## A target mean nearest-neighbour distance among crystals of space group P4/nmm

Which of 9 crystals of space group P4/nmm has a mean nearest-neighbour distance of 2.560 Å, within 0.010 Å? Candidates are calculated one at a time with RPBE+D3 using VASP. Below is the mean atomic mass of each candidate, known before the search.

| candidate | mean atomic mass (u) |
|---|---|
| LiAlSi | 20.7 |
| BiIO | 117.3 |
| BiBrO | 101.6 |
| CaLiBi | 85.3 |
| MgSnP | 58.0 |
| LiSnP | 52.2 |
| SrSnP | 79.1 |
| BiClO | 86.8 |
| LiMgBi | 80.1 |

Among crystals of space group P4/nmm, a higher mean atomic mass usually goes with a larger mean nearest-neighbour distance. The search uses this to pick the next candidate. First, LiSnP is calculated. It gives 2.484 Å. The value is too low. The next crystal, MgSnP, has a higher mean atomic mass of 58.0 u. The result is 2.553 Å. The result is within the tolerance of the target. This crystal is the answer, found after two runs.